The question is which of 12 crystals of four elements has an effective electron mass of 0.78 mₑ, within 0.05 mₑ. The effective electron mass is calculated for one candidate at a time with PBEsol in CP2K. Structural relaxation was done separately with r2SCAN, and the relaxed structures were used as input.

Earlier calculations provide band gap for all candidates, as summarised below.

```
candidate,band gap (eV)
Ba3HfSn2O9 (P4/mmm),1.334
MgZn2CdO4 (R3m),0.310
Li2HfTeO6 (R3),3.252
ZrHfGe2O8 (I-4),4.030
NaLaSn2O6 (P4/mmm),1.438
BaMgTe2O7 (Ama2),2.074
ZrPtSn2S8 (C2/m),0.561
SrTiAl2O6 (R32),1.889
HfTiPb2O6 (Fm-3m),2.214
LaLuTa2O8 (P2),3.979
LaHfNO2 (I2_12_12_1),2.341
CaZnC2O6 (R-3),3.971
```

Since earlier results for crystals of four elements show that a larger effective electron mass is mostly found together with a larger band gap, the candidates were chosen accordingly.

Ba3HfSn2O9 was calculated first and gives 0.23 mₑ. Too low a value is obtained, so the search moves to a larger band gap. LaHfNO2, at 2.341 eV, gives 0.56 mₑ. A straight line through the last two results puts the target at a band gap of about 3.012 eV. Of the remaining candidates, Li2HfTeO6 comes nearest (3.252 eV), and it gives 0.81 mₑ. With the target of 0.78 mₑ matched within tolerance, the search ends at this crystal after three runs.